**Tuning the elastic constant C11 of MoSi2 (I4/mmm) by pressure**

The aim is to find the pressure at which the elastic constant C11 of MoSi2 (I4/mmm) reaches 398.14 GPa, within 4.00 GPa. Calculations with PET-OMAD-S in UPET 0.3.1 are used to answer this. Calculations are available only at 0, 5, 10 and 15 GPa, so the question can be answered only for these settings.

For the first run, at 0 GPa, the value obtained is 371.34 GPa. Because the opening run at the extreme end of the range already produced a value below the target, the search could move in one direction only. At 10 GPa the result was 429.15 GPa. Drawing a straight line through the two most recent results puts the target near 4.6 GPa. The closest setting that can be used, 5 GPa, yields 400.47 GPa. That value is acceptable, and the search is complete.